**A search among crystals with the wurtzite structure for a given shear modulus: progress report**

We are looking for a crystal among 8 crystals with the wurtzite structure whose shear modulus is 11.6 GPa, to within 1.0 GPa. Each candidate is calculated with SevenNet-l3i5+D3(BJ) in SevenNet, one after the other.

Earlier calculations already give the mean nearest-neighbour distance for every candidate. These values are collected here.

| candidate | mean nearest-neighbour distance (Å) |
|---|---|
| InAs | 2.642 |
| ZnS | 2.331 |
| CdSe | 2.652 |
| ZnO | 1.989 |
| CdS | 2.540 |
| AlAs | 2.450 |
| SiC | 1.879 |
| GaAs | 2.455 |

Earlier results for crystals with the wurtzite structure show that those with a larger mean nearest-neighbour distance mostly have a lower shear modulus. We use this to guide the choice of candidates. Our first calculation was for AlAs. Its shear modulus is 29.7 GPa. That is too high, so the next candidate should have a larger mean nearest-neighbour distance. We chose InAs, whose mean nearest-neighbour distance is 2.642 Å, and it gives 20.8 GPa. The result is above the target, which points to a crystal with a larger mean nearest-neighbour distance. Next is CdSe (2.652 Å), giving 11.8 GPa. This is within the tolerance, so this crystal is the one sought.